**Screening crystals that contain hafnium by Fermi velocity: a guide for beginners**

This search asks which of 11 crystals that contain hafnium reaches a Fermi velocity of 3.3 ×10⁵ m/s, with a tolerance of 0.2 ×10⁵ m/s. The calculations use LAK in VASP 6.6.1 and treat the candidates one by one. The geometry of each crystal was taken from a previous relaxation, which used PBEsol as its method. To guide the search, we use the mean atomic mass, which is already known for every candidate and is listed in the following table.

| candidate | mean atomic mass (u) |
|---|---|
| HfN (NiAs type) | 96 |
| HfTiCN (R3m) | 63 |
| HfCo2W (P4/mmm) | 120 |
| HfSiC2 (Pmm2) | 58 |
| HfAu2 (I4/mmm) | 191 |
| HfFe2W (P4/mmm) | 119 |
| LaHfCoAu (Amm2) | 143 |
| HfNbC (R3m) | 94 |
| HfTiN2 (P4/mmm) | 64 |
| HfTiNO (R3m) | 64 |
| HfWN2 (P-6m2) | 98 |

We can let earlier results guide the search. Among crystals that contain hafnium, those with a higher mean atomic mass have mostly shown a lower Fermi velocity. For HfTiNO, the first candidate, the result is 5.6 ×10⁵ m/s. The result is too high. Following our rule, we turn to HfFe2W, which has a higher mean atomic mass of 119 u, and obtain 3.1 ×10⁵ m/s. With this result we have found the crystal we were after, and no further calculations are needed. In total, the search for 3.3 ×10⁵ m/s took two runs.